Search over biaxial strain in the (001) plane for the volume per atom of In2SiGeO7 (Cm)

Search over biaxial strain in the (001) plane for In2SiGeO7 (Cm). Target volume per atom: 12.703 Å³ ± 0.020 Å³. Method MACE-MPA-0, program MACE. The grid of settings is fixed at -3, -2, -1 and 0 %, so every run has to use one of these.

First run at 0 % gives 12.949 Å³. Current result: too high. Because stretching a crystal usually gives it more volume, -1 % is the setting to try next. The run gives 12.824 Å³.

Straight-line estimate: -2.0 %. Next run at -2 %, the nearest available, returns 12.695 Å³. That meets the target of 12.703 Å³ within tolerance. Search closed after three runs.